Reaching a set density in SrCa5Li3Pt3 (Cm) by adjusting the pressure

This section searches for the pressure at which SrCa5Li3Pt3 (Cm) has a density of 4.53 g/cm³, within 0.02 g/cm³. The runs use PBEsol in the unnamed code. No values are stored for settings other than 0, 0.5, 1 and 2 GPa.

The first run, at 2 GPa, gives 4.85 g/cm³. So far the result is too high, and pressure raises the density. This points to 1 GPa as the next setting. It gives 4.68 g/cm³.

Following a straight line through the last two points, the target should be reached near 0.12 GPa. At 0 GPa, the closest available setting, the result is 4.49 g/cm³. Results at 0 GPa and 1 GPa lie on either side of the target, so 0.5 GPa, lying between them, is next. It gives 4.59 g/cm³. Neither 0 GPa nor 0.5 GPa gives a result within the tolerance, even though these neighbouring settings enclose the target of 4.53 g/cm³. The better of the two is 0 GPa, at 4.49 g/cm³. A linear estimate between them puts the target at about 0.20 GPa.